# A crystal of specified minimum direct gap from crystals that contain tellurium

r2SCANh calculations in VASP, one candidate at a time, seek a minimum direct gap of 1.57 eV (within 0.10 eV) among 8 crystals that contain tellurium.

Each candidate's mean atomic mass is known beforehand and listed below.

| candidate | structure | mean atomic mass (u) |
|---|---|---|
| CdCu2SiTe4 | I-42m | 97 |
| BeTe | zinc blende | 68 |
| Mg3CdTe4 | P-43m | 87 |
| Mg3ZnTe4 | P-43m | 81 |
| Mg3BeTe4 | P-43m | 74 |
| HgTe | zinc blende | 164 |
| ZnTe | P6_422 | 96 |
| CdAu2SiTe4 | I-42m | 131 |

Earlier results for crystals that contain tellurium show that a higher mean atomic mass mostly goes with a smaller minimum direct gap. This guides the choice among the candidates. Mg3CdTe4 comes first and gives 2.90 eV. To bring the value down, CdAu2SiTe4 with a higher mean atomic mass (131 u) is calculated next: 0.40 eV. Too low, hence a lower mean atomic mass. CdCu2SiTe4, at 97 u, gives 1.32 eV. This is too low, so a crystal with a lower mean atomic mass comes next: ZnTe, with 96 u. It gives 1.56 eV. With the result inside the tolerance of the target, this crystal is the one sought. The search took four runs.